A volume per atom of 12.29 Å³, within 0.02 Å³, was sought for Na2Zn2O3 (P2_1/c) by varying the biaxial strain in the (100) plane. All runs were performed with PBEsol in Quantum ESPRESSO. Results can be obtained at -3.6, -2.4, -1.2 and 0 %, and at no other settings.

The search was begun at 0 %, where 12.77 Å³ was obtained. The result up to this point was too high. This, together with the fact that stretching a crystal usually gives it more volume, led to −1.2 % being calculated next, and 12.60 Å³ was obtained. A straight line through the last two runs reaches the target at about −3.4 %. The nearest available setting, −3.6 %, gave 12.28 Å³. This result is within the tolerance, so the search was concluded.